### Biaxial strain in the (001) plane and the band gap of KLaTi2O6 (P4/mmm)

The task is to find the biaxial strain in the (001) plane at which the band gap of KLaTi2O6 (P4/mmm) reaches 1.90 eV, within 0.01 eV. PBEsol calculations in VASP 6.6.1 provide the answer. The setup permits calculations at -2.4, -1.2, 0, +1.2 and +2.4 % and at no other settings.

The search begins at +2.4 %, which gives 1.69 eV. The first run takes the outermost setting and undershoots the target. With settings available on one side only, 0 % comes next and produces 1.82 eV. A straight line through the last two runs reaches the target at about -1.5 %. The nearest available setting is -1.2 %, which gives 1.90 eV. This lies within the tolerance around the target of 1.90 eV, so the search stops after three runs.

The following table collects all runs from this study in the order they were carried out.

| strain (%) | band gap (eV) |
|---|---|
| 2.4 | 1.69 |
| 0 | 1.82 |
| -1.2 | 1.90 |